### On the choice of pressure for a given lattice parameter a of GeSnO4 (Cmmm)

At what pressure does GeSnO4 (Cmmm) attain a lattice parameter a of 6.4477 Å, to within 0.0050 Å? Calculations with rev-vdW-DF2 in CP2K 2026.2 are used to answer this. Calculations are available only at the following settings: 0, 2.5, 5 and 7.5 GPa.

The search begins at 2.5 GPa, where the result is 6.4783 Å. The result up to this point is too high. Given that pressure usually shortens the lattice parameters, the setting 7.5 GPa is examined next. It gives 6.4172 Å. A straight line through the last two results reaches the target at about 5.0 GPa. The nearest available setting, 5 GPa, gives 6.4466 Å. With this result inside the tolerance, the search is complete after three runs.